This search concerns 11 silicon-doped crystals, of which one with a substitution energy within 0.090 eV of 1.212 eV is to be found. Each candidate is evaluated separately in UPET with PET-OMat-S.

For each candidate, the change in volume per atom has been obtained in earlier calculations. These values are listed here.

```
candidate   crystal structure                      defect  change in volume (%)
Ta2AsP                   Imm2  Si-doped, cell of 36 atoms                  0.37
AlGa2N3                P6_3mc  Si-doped, cell of 36 atoms                 -1.29
SrAlSnH                  P3m1  Si-doped, cell of 36 atoms                 -1.74
Cr3Ga                   Pm-3n  Si-doped, cell of 32 atoms                 -0.65
In2AsP                    R3m  Si-doped, cell of 28 atoms                 -1.99
LiP5                   Pna2_1  Si-doped, cell of 24 atoms                  0.04
Ag4SnBi                 F-43m  Si-doped, cell of 24 atoms                 -2.20
AlN               zinc blende  Si-doped, cell of 54 atoms                  3.36
Al5Sb2As2P                 Cm  Si-doped, cell of 30 atoms                  0.12
Zr5Ge3               P6_3/mcm  Si-doped, cell of 32 atoms                 -0.27
Al5SbAs4                  R3m  Si-doped, cell of 40 atoms                 -0.25
```

Among silicon-doped crystals, a larger change in volume per atom has mostly been found together with a higher substitution energy in earlier results, and the search is guided accordingly.

A first calculation for Si-doped Al5Sb2As2P gave a substitution energy of 1.517 eV. Since the value was above the target, Si-doped LiP5 was tried next, with a smaller change in volume per atom of 0.04 %. The result was 1.254 eV. With this result inside the tolerance, the search among the crystals was concluded after two runs.